Among 11 boron-doped crystals, I looked for one with a maximum gap near the Fermi level of 8.556 eV to within 0.200 eV. The calculations were done with r2SCAN in VASP 6.6.1, one candidate at a time.

We already have the distance to the site's neighbours of each candidate from earlier calculations. I have listed them here:

```
candidate  crystal structure                     defect  mean distance to neighbours (Å)
SiO2                P4_2/mnm  B-doped, cell of 24 atoms                           1.9200
Li2SiO3               Cmc2_1  B-doped, cell of 36 atoms                           1.4792
Si5SnN8                   Pm  B-doped, cell of 28 atoms                           1.6807
Si                  P6_3/mmc  B-doped, cell of 36 atoms                           2.0774
BeF2                  P6_222  B-doped, cell of 27 atoms                           1.4138
Si3Ge                  P-6m2  B-doped, cell of 32 atoms                           2.1080
Si9Ge                    R3m  B-doped, cell of 30 atoms                           2.1044
NaBeAs              P6_3/mmc  B-doped, cell of 24 atoms                           2.1125
Si4Ge5Sn                  Cm  B-doped, cell of 30 atoms                           2.1432
Si7Ge6C                   R3  B-doped, cell of 28 atoms                           2.1046
InP              zinc blende  B-doped, cell of 32 atoms                           2.0705
```

What helps here is that, for boron-doped crystals, earlier results show a larger distance to the site's neighbours mostly going with a smaller maximum gap near the Fermi level. I picked candidates on that basis.

The first calculation, for B-doped Si4Ge5Sn, gave 0.497 eV. That is too low, so the next candidate has a smaller distance to the site's neighbours: B-doped Li2SiO3, with 1.4792 Å. It gave 5.091 eV. The value is too low, so the next choice was B-doped BeF2, whose distance to the site's neighbours is smaller at 1.4138 Å. It came out at 8.587 eV. Since that is close enough to 8.556 eV, this crystal is the one the search was meant to find, and the search ends after three runs.